This search goes through 13 crystals of two elements looking for a volume per atom of 11.7 Å³, within 0.4 Å³. We run revPBE in Quantum ESPRESSO 7.5 on one candidate at a time. Below is the mean atomic mass for every candidate, known before the search starts.

| candidate | mean atomic mass (u) |
|---|---|
| VC (rock salt) | 31.48 |
| NiBi (NiAs type) | 133.84 |
| HfC (zinc blende) | 95.25 |
| ZnO (rock salt) | 40.69 |
| IrSi (P2_13) | 110.15 |
| TaRu (CsCl type) | 141.01 |
| Ta2C (CdI2 type) | 124.64 |
| SrTe (rock salt) | 107.61 |
| LuS (rock salt) | 103.52 |
| NbN (rock salt) | 53.46 |
| SnC (zinc blende) | 65.36 |
| ZrO2 (P4_2/nmc) | 41.07 |
| GaN (wurtzite) | 41.87 |

Earlier results for crystals of two elements show that those with a higher mean atomic mass mostly have a larger volume per atom. We use this to guide the choice.

Starting with HfC, we get a volume per atom of 16.4 Å³. To bring the value down to the target, we chose a crystal with a lower mean atomic mass, namely SnC at 65.36 u. The result is 16.6 Å³. For SnC the result moved away from the target, which shows that the mean atomic mass alone does not settle it. The search continues. To bring the value down to the target, we chose a crystal with a lower mean atomic mass, namely ZnO at 40.69 u. The result is 10.4 Å³. Drawing a straight line through the two latest results, the target should sit at a mean atomic mass of roughly 45.86 u. Among those left, GaN is nearest at 41.87 u. Its result is 11.9 Å³. With that, we have found the crystal we wanted, and no further candidates need checking.